Selecting among crystals of space group C2/m by minimum direct gap

We look for a crystal with a minimum direct gap of 1.411 eV, within 0.100 eV, among 14 crystals of space group C2/m. Candidates are calculated one at a time with r2SCAN+rVV10, using VASP. All calculations used structures that had been relaxed beforehand with rev-vdW-DF2.

Each candidate's mean atomic mass is already available and is shown in the table below.

```
candidate   mean atomic mass (u)
GeSnBi4Te8                146.29
Sn2TeSe                   111.00
SnPbI4                    138.92
AlBN2                      16.45
SnPS3                      49.17
MnBiS3                     72.02
GaI                        98.31
AlB3N4                     14.43
SnPbCl4                    77.95
GeSn3O4                    61.59
B2PN                       16.65
ZrSn2Se6                   89.16
SnPbBr4                   107.59
GeBiSbTe4                 130.54
```

For crystals of space group C2/m, earlier results indicate that the minimum direct gap is mostly smaller where the mean atomic mass is higher. The choice of candidates follows this trend. The first candidate is MnBiS3, and its minimum direct gap comes out at 0.817 eV. Since the value is too low, the next choice is SnPS3, with a lower mean atomic mass of 49.17 u. The result is 1.270 eV. This is too low, so the next candidate has a lower mean atomic mass: B2PN, whose mean atomic mass is 16.65 u. It gives 1.361 eV. That value is close enough to 1.411 eV, so this crystal is the one sought, found after three runs.